**Reaching a target lattice parameter c in NbS (NiAs type) through the pressure**

To find the pressure at which NbS (NiAs type) has a lattice parameter c of 6.6094 Å (within 0.0030 Å), I ran r2SCAN calculations in GPAW. The set of possible settings is fixed: 0, 2.5, 5 and 7.5 GPa.

A first calculation at 5 GPa returns 6.5918 Å.

So far the value is too low. The next setting follows from the fact that pressure usually shortens the lattice parameters, which points to 0 GPa. Its result is 6.6291 Å.

From the last two runs, a linear estimate lands at about 2.6 GPa. At 2.5 GPa, the closest setting available, the result is 6.6099 Å.

The value is acceptably close to 6.6094 Å, so no further runs are needed.